Finding a crystal with a chosen volume per atom among crystals of space group P-6m2 that contain oxygen

The task is to find, among 12 crystals of space group P-6m2 that contain oxygen, a crystal with a volume per atom of 15.02 Å³, to within 0.20 Å³. Each candidate is calculated separately with LDA in VASP 6.6.1. The mean atomic mass is already known for every candidate. It is listed below.

| candidate | mean atomic mass (u) |
|---|---|
| TiCrIn2O6 | 42.55 |
| Lu2GaInO6 | 63.05 |
| Al2CdSnO6 | 38.11 |
| Y2ScAlO6 | 34.57 |
| AlGaIn2O6 | 42.23 |
| In2CO | 64.41 |
| ZnCdO2 | 52.45 |
| NaZnCO3F | 23.91 |
| KCdCO3F | 32.93 |
| TiIn2NiO6 | 43.22 |
| LaYO3 | 55.16 |
| In4SeSO4 | 63.43 |

For crystals of space group P-6m2 that contain oxygen, earlier results suggest a pattern. Where the mean atomic mass is higher, the volume per atom is mostly larger as well. We let this guide the search. The first candidate is AlGaIn2O6, which gives 10.97 Å³. The value is below the target. We therefore choose Lu2GaInO6, which has a higher mean atomic mass of 63.05 u, and obtain 12.50 Å³. The result falls short of the target. So we look for a higher mean atomic mass and take In2CO, with 64.41 u. Its result is 14.94 Å³. This crystal meets the target of 15.02 Å³. The search took three runs.